Control of the mean nearest-neighbour distance of GaSe (R3m) by way of the pressure

At which pressure does the mean nearest-neighbour distance of GaSe (R3m) reach 2.4207 Å, within 0.0020 Å? Calculations with rev-vdW-DF2 in Quantum ESPRESSO 7.5 are used to find out. Only the settings 0, 1.5, 3 and 4.5 GPa can be computed.

A first calculation at 0 GPa yields 2.4654 Å. The current result is too high, and pressure usually brings the atoms closer together. This points to 1.5 GPa as the next setting. The run there gives 2.4493 Å. A linear estimate from the last two results puts the target near 4.2 GPa. The closest setting available, 4.5 GPa, gives 2.4211 Å. The search ends here, after three runs. The result is within the tolerance.